The aim here is to find the biaxial strain in the (110) plane for which SrF2 (fluorite) has a maximum zone-centre phonon frequency without LO shift of 297.8 cm⁻¹, to within 1.0 cm⁻¹. Calculations were carried out with GPAW 26.7.0 at the LDA level. Runs are available at -2, -1, 0, +1 and +2 % and at no other settings.

We began at +1 %, which yields 301.6 cm⁻¹.

This is too high, and since a single run does not indicate which direction to take, a second run was performed at +2 %. It gives 298.1 cm⁻¹. As this falls within the tolerance, the search stops, having taken two runs in total.